**Matching a target mean nearest-neighbour distance within a set of crystals with the half-Heusler structure**

A search is made among 15 crystals with the half-Heusler structure for a mean nearest-neighbour distance of 2.8636 Å, within 0.0200 Å. One candidate at a time is calculated, with r2SCAN in VASP.

The candidates, with their known mean atomic mass:

```
candidate  mean atomic mass (u)
LiMgP                        21
AlCoGe                       53
ZrInAu                      134
VFeSb                        76
ScPdAs                       75
TaRuSb                      135
TmNiAs                      101
ZnInGe                       84
CoWSi                        90
AlCuGe                       54
TaAlPt                      134
MnGaPt                      107
NaZnAs                       54
YPtBi                       164
InAuSn                      144
```

Among crystals with the half-Heusler structure, a higher mean atomic mass has mostly gone with a larger mean nearest-neighbour distance in earlier results. The choice is guided by this.

A first calculation, for TmNiAs, gives 2.6067 Å.

The value lies below the target. A higher mean atomic mass is therefore sought, and YPtBi, at 164 u, gives 2.9037 Å.

A straight line through the last two points meets the target at a mean atomic mass of about 155 u. InAuSn is taken as nearest, at 144 u, and gives 2.8714 Å.

With 2.8714 Å, InAuSn meets the target. This took three runs.